Using r2SCAN in the unnamed code, the refractive index is calculated candidate by candidate until one of the 13 crystals that contain selenium comes within 0.01 of 1.96. For each candidate, the minimum direct gap is already known from earlier calculations:

```
candidate	structure	minimum direct gap (eV)
Zn3Be2SeS4	R3m	2.7
CaSe	rock salt	3.5
TaCu3Se4	P-43m	2.2
Ca2MgSe3	Cc	3.6
ZnBe3Se4	P-43m	3.2
Sc3AgAs2Se2	P-4m2	1.7
SnSe2	I-42d	1.7
Be4CdSe2S3	R3m	2.6
MgCd3Se2S2	Cmm2	1.7
ZnSe	wurtzite	1.9
LiGaSiSe4	I-4	3.2
Zn3CdSeS3	Cm	2.1
ZnAl2Se4	I-4	2.9
```

Guided by earlier results for crystals that contain selenium, the search assumes that a larger minimum direct gap mostly means a lower refractive index.

For CaSe, the first candidate, the result is 2.25. With the result too high, Ca2MgSe3 follows, having a larger minimum direct gap of 3.6 eV. It gives 1.97. The search ends here, since this crystal meets the target of 1.96.